**Matching a target band gap within crystals of space group Cm that contain nitrogen**

Among 12 crystals of space group Cm that contain nitrogen, I want one whose band gap is 2.528 eV, within 0.100 eV. I run PBE in CP2K 2026.2, one candidate after another.

The mean nearest-neighbour distance of every candidate is already known from earlier calculations. I list them here.

| candidate | mean nearest-neighbour distance (Å) |
|---|---|
| Sc5GaN6 | 2.09 |
| YScGa4N6 | 2.01 |
| NaLi3Ge8N12 | 1.89 |
| Sc4AlInN6 | 2.20 |
| GaAl3N4 | 1.91 |
| Ga2B3As2N3 | 1.75 |
| Zr4SN4O | 2.10 |
| YSc5InN7 | 2.25 |
| TaNb3As2N2 | 2.34 |
| In5BP3N3 | 2.13 |
| AlIn2As2N | 2.21 |
| ZrHfN2 | 2.25 |

For crystals of space group Cm that contain nitrogen, I know from earlier results that the band gap is mostly smaller when the mean nearest-neighbour distance is larger. I pick candidates accordingly.

First candidate: GaAl3N4. Result: 3.341 eV.

That is above the target. Next is Sc5GaN6, with a larger mean nearest-neighbour distance of 2.09 Å. Result: 1.067 eV.

Linear estimate: the target lies near a mean nearest-neighbour distance of 1.97 Å. The closest remaining candidate is YScGa4N6 (2.01 Å), which gives 2.507 eV.

This is the crystal I was looking for.